Calculations with PBEsol, run in VASP 6.6.1, are used to find the biaxial strain in the (0001) plane that gives MnO (R-3m) a mean nearest-neighbour distance of 2.1809 Å within 0.0005 Å. Runs may be made at -1.5, -1, -0.5 and 0 %. No other settings are possible.

Starting at -1.5 %, the result is 2.1742 Å.

The value obtained is too low. Physically, stretching a crystal usually moves its atoms apart. The search accordingly proceeds to -0.5 %, with a result of 2.1809 Å.

The target is 2.1809 Å, and this result falls within the tolerance. The search ends after two runs.